## Finding the thickness of a film with (10-10) faces that gives BP (wurtzite) a target ionisation energy

At what thickness of a film with (10-10) faces does BP (wurtzite) reach an ionisation energy of 5.12 eV, to within 0.03 eV? To find out, we run PBE calculations in VASP 6.6.1 at several settings. Calculations are possible at 5.5, 8.3, 11.1 and 13.8 Å, and at no other settings.

At 5.5 Å, the first calculation comes out at 5.45 eV.

With the first run at the end of the range already too high, every remaining candidate lies on one side. The workflow picks 11.1 Å and obtains 5.02 eV.

The target lies between the results at 5.5 Å and 11.1 Å, so we try 8.3 Å, which sits between them. It gives 5.14 eV.

This is within the tolerance of the target, so the search stops here.